To find the biaxial strain in the (001) plane at which NbCu3S4 (P-43m) had a density of 4.16 g/cm³, within 0.01 g/cm³, a series of PET-OMat-S calculations was run in UPET. The calculations were restricted to the settings -1.2, 0, +1.2 and +2.4 %, and no other values were accessible.

A first run was made at 0 % and gave 4.08 g/cm³. The value so far was too low. Since stretching a crystal usually lowers its density, the next run used -1.2 %, which gave 4.16 g/cm³. The search was therefore finished, having reached 4.16 g/cm³ within the tolerance.